## Finding the thickness of a film with (010) faces that gives TaWMo (Fmm2) the wanted density of states near the Fermi level

The target is a density of states near the Fermi level of 1.129 states/eV per atom for TaWMo (Fmm2), within 0.020 states/eV per atom, and the setting to be found is the thickness of a film with (010) faces. All runs use PBEsol in Quantum ESPRESSO. Runs are possible at 4.5, 6.8, 9.1 and 11.3 Å and at no other setting.

At 9.1 Å, the first calculation gives 0.795 states/eV per atom. Since the result is too low and the direction is not known from a single run, we try 6.8 Å. This gives 0.945 states/eV per atom.

That step was in the right direction but too short. We go further, to 4.5 Å, which gives 1.117 states/eV per atom. This is within the tolerance, so the search ends here after three runs.